Screening crystals that contain selenium for a crystal with a given minimum direct gap

Which of 10 crystals that contain selenium has a minimum direct gap of 3.62 eV, within 0.10 eV? We answer this by calculating candidates one by one with PBE in CP2K 2026.2. Earlier calculations provide the formation energy of each candidate, and we list these values here.

| candidate | structure | formation energy (eV/atom) |
|---|---|---|
| BaPb3Se2S2 | R-3m | −0.9032 |
| K5NaSe3 | P-62m | −0.9323 |
| Zn3Cd2SeS4 | R3m | −0.7245 |
| KYHf2Se6 | Amm2 | −1.2924 |
| Zn3PbTe2Se2 | R3m | −0.3578 |
| Zn6TeSe3S2 | C2 | −0.7258 |
| Si3SeO8 | C2 | −2.0740 |
| Zn6Te2SeS3 | P3m1 | −0.6408 |
| SrSe | rock salt | −2.0363 |
| MgCd2Se2S | P-3m1 | −0.7330 |

The choice is guided by a trend seen in earlier results for crystals that contain selenium: a higher formation energy mostly comes with a smaller minimum direct gap.

Starting with Zn6Te2SeS3, we obtain 0.17 eV. Being below the target, this points to a lower formation energy, so we try Si3SeO8 at −2.0740 eV/atom. It yields 3.66 eV. It matches the target of 3.62 eV, and the search stops with this crystal.